For MgPbSeS (P-6m2), the biaxial strain in the (0001) plane that gives a band gap of 0.940 eV within 0.020 eV is determined with G0W0@PBE, using VASP. The crystal structures had been relaxed beforehand with PBEsol. No settings other than -0.8, 0, +0.8 and +1.6 % can be used for runs.

The search is started at +0.8 %, where 1.102 eV is obtained. This is too high, and one run does not show which way to go, so a second run is made at 0 %. It gives 1.005 eV.

From a straight line through the two most recent results, the target is expected near -0.54 %. At -0.8 %, the closest available setting, 0.894 eV is obtained. No setting gives a result within the tolerance. The target of 0.940 eV lies between the results for the neighbouring settings -0.8 % and 0 %, but neither is close enough. The closest is -0.8 %, with 0.894 eV. A straight line between the two results reaches 0.940 eV at about -0.47 %.